Which of 17 crystals that contain zirconium has a band gap of 3.9 eV, within 0.2 eV? Calculations with PBEsol in VASP, one candidate at a time, can find out. The structures themselves come from an earlier relaxation with PBE.

Each candidate comes with a known mean atomic mass, shown in the following table.

```
candidate    structure  mean atomic mass (u)
ZrTaC2          P4/mmm                 74.05
Y2ZrZnO6        P2_1/c                 43.04
Zr2TiSi3O12         P2                 28.14
ZrTi3Si4            Cc                 43.40
La2Zr2O7         Fd-3m                 52.02
ZrHfO4           P-4m2                 55.62
BaZrAl4Ge4        P2/m                 62.70
Zr3SiO8           P2/m                 35.81
BaSrZr2O6       P4/mmm                 50.34
ZrTiO4            P2_1                 33.85
ZrTi3O8           C222                 30.23
Zr2TiO6          P-3m1                 36.26
ZrC             P6_3mc                 51.62
ZrHfSn2O8         Pmmm                 52.93
ZrNb3N4          Pm-3m                 53.25
ZrTa2Nb2N5         R3m                 70.90
ZrNbP             Pnma                 71.70
```

For crystals that contain zirconium, earlier calculations suggest that the band gap is mostly smaller when the mean atomic mass is higher. The choice of candidates follows that trend.

Starting with ZrTi3O8, the calculation gives 2.2 eV. Since the value is below the target, Zr2TiSi3O12 follows, its mean atomic mass of 28.14 u being lower. It returns 4.1 eV. The search stops at Zr2TiSi3O12, whose value of 4.1 eV meets the target.